**Selecting among crystals that contain boron by their minimum direct gap**

Using LDA in GPAW 26.7.0, we went through 12 crystals that contain boron one candidate at a time, looking for one with a minimum direct gap of 3.0 eV, within 0.1 eV.

Earlier calculations give the mean nearest-neighbour distance for every candidate, as summarised in the following table.

| candidate | structure | mean nearest-neighbour distance (Å) |
|---|---|---|
| B2SbAs | P-4m2 | 2.120 |
| AlBN2 | R3m | 1.630 |
| CuBS2 | I-42d | 1.999 |
| GaB2As2P | P3m1 | 2.060 |
| GaBAs2 | P-6m2 | 2.167 |
| BS | R-3m | 1.806 |
| BC2N | P222_1 | 1.535 |
| AlBN2 | P3m1 | 1.630 |
| Al5BN6 | P3m1 | 1.793 |
| B6O | R-3m | 1.562 |
| Al5BPN5 | P3m1 | 1.839 |
| BN | Fmm2 | 1.436 |

Earlier results for crystals that contain boron show that those with a larger mean nearest-neighbour distance mostly have a smaller minimum direct gap, and we use this to guide the choice among them.

1. For GaBAs2, the first candidate, we obtain 0.7 eV.
2. The result falls short of the target, which points to a smaller mean nearest-neighbour distance. We therefore take BS (1.806 Å) and obtain 3.0 eV.

That result lies within the tolerance, which makes this crystal the one sought. The search took two runs in total.